### Which strain along [100] under uniaxial stress brings the uniaxial stress of CaSO4 (Cmcm) to a set value?

You vary the strain along [100] under uniaxial stress for CaSO4 (Cmcm) until its uniaxial stress comes to -2.188 GPa within 0.200 GPa. The calculations run in VASP 6.6.1 with PBEsol. Only the settings -1.6, -0.8, +0.8 and +1.6 % are available for runs.

A first calculation at +1.6 % gives 1.728 GPa. The current value is too high. From physics we know that more stretching needs more tensile stress, so -0.8 % is the sensible next choice. It yields -0.998 GPa.

A straight line through the last two runs reaches the target at about -1.85 %. The nearest available setting is -1.6 %, which gives -2.103 GPa. That meets the target within the tolerance. The search ends here, after three runs.